## Young's modulus as a selection criterion for crystals of three elements

A Young's modulus of 274.4 GPa, within 10.0 GPa, is the target of this search among 13 crystals of three elements. For each candidate, the Young's modulus is obtained from a separate PET-OMat-S+D3(BJ) calculation in UPET 0.3.1.

The mean nearest-neighbour distance of each candidate, known from earlier calculations, is listed below.

\begin{tabular}{lr}
\hline
candidate & mean nearest-neighbour distance (Å) \\
\hline
Cd3Te2Se (P3m1) & 2.736 \\
CaMg2Se3 (P-3m1) & 2.757 \\
Ge3SeS5 (P3m1) & 2.434 \\
Sc4InN5 (C2/m) & 2.218 \\
In5AsP4 (I-4) & 2.561 \\
TaNb2N3 (Cm) & 2.215 \\
LaAsI6 (R3) & 2.915 \\
Sn3Se4S2 (Cm) & 2.658 \\
B2SbAs (P3m1) & 2.121 \\
Mg2SeS (P-4m2) & 2.476 \\
CaCdI4 (P2/m) & 3.040 \\
Hg4Te3Se (Cm) & 2.762 \\
ScInN2 (C2) & 2.251 \\
\hline
\end{tabular}

In earlier results for crystals of three elements, the Young's modulus is mostly lower when the mean nearest-neighbour distance is larger. The selection of candidates is based on this.

The first candidate is LaAsI6, for which a Young's modulus of 15.2 GPa is obtained. This result is below the target, so a crystal with a smaller mean nearest-neighbour distance is taken next: Mg2SeS, whose mean nearest-neighbour distance is 2.476 Å. It gives 43.7 GPa. A smaller mean nearest-neighbour distance is sought in the next candidate because the last result lies below the target. This leads to TaNb2N3, with 2.215 Å, which gives 554.5 GPa. A linear estimate from the last two results places the target near a mean nearest-neighbour distance of 2.358 Å. The closest remaining candidate is Ge3SeS5, at 2.434 Å, which yields 52.4 GPa. From the last two results, a linear estimate points to a mean nearest-neighbour distance of roughly 2.337 Å. Among those left, ScInN2 is closest with 2.251 Å. It returns 277.2 GPa. The search ends here, since this crystal reaches the target of 274.4 GPa within the tolerance after five runs.